Among 13 crystals of the WC type, we look for one whose Young's modulus comes to 180 GPa, with a tolerance of 9 GPa. We compute the Young's modulus candidate by candidate, using SevenNet-0 in SevenNet.

From earlier calculations, I already know the volume per atom of every candidate:

| candidate | volume per atom (Å³) |
|---|---|
| MoN | 10.26 |
| RhW | 15.29 |
| WN | 10.40 |
| CuAg | 15.23 |
| CuRh | 13.39 |
| CuIr | 13.56 |
| NbN | 11.09 |
| MoC | 10.52 |
| CoCu | 11.43 |
| CoW | 13.36 |
| CoRh | 12.61 |
| NbC | 11.90 |
| NiPd | 13.38 |

Earlier results for crystals of the WC type show that those with a larger volume per atom mostly have a lower Young's modulus. I use this to guide the choice.

The search opens with MoC, which gives 361 GPa. To bring the result down, we look for a crystal with a larger volume per atom. CuRh, at 13.39 Å³, gives 153 GPa. A straight line through the last two results places the target at a volume per atom of about 13.02 Å³. Of the remaining candidates, CoW comes closest (13.36 Å³), and it gives 184 GPa. The search stops here, after three runs, because this crystal meets the target closely enough.